This search varies the share of Sn replaced by Ti for GeSn3O8 (C2/m). The target is a lattice parameter b of 6.203 Å, give or take 0.010 Å. The calculations use rigid-ion Morse in LAMMPS. Calculations can be done for 0, 33.3, 66.7 and 100 % and for no other setting.

At 33.3 %, the first run yields 6.128 Å. This is too low. One run does not show which way to go. A second run at 66.7 % gives 6.044 Å. A linear estimate from the last two runs points to about 3 %. We run at 0 %, the closest setting available. The result is 6.206 Å. This is close enough to the target of 6.203 Å. The search is complete.